Target volume per atom of ZnO (wurtzite): scan over share of Zn replaced by Cd

The task was to find the share of Zn replaced by Cd at which the volume per atom of ZnO (wurtzite) reached 14.03 Å³, within 0.20 Å³. This was answered with calculations using HSE06 in the unnamed code. The available settings were 0, 33.3, 50, 83.3 and 100 %, and no runs were made at other values.

The first run, at 100 %, gave 16.31 Å³. The first result, obtained at the end of the available range, was too high. Only one direction was left to search, and 83.3 % was tried next. It gave 15.48 Å³. A linear estimate from the last two runs put the target at about 54 %, so we ran at 50 %, the closest setting available. It gave 13.94 Å³. The value fell within the tolerance around the target of 14.03 Å³, which ended the search.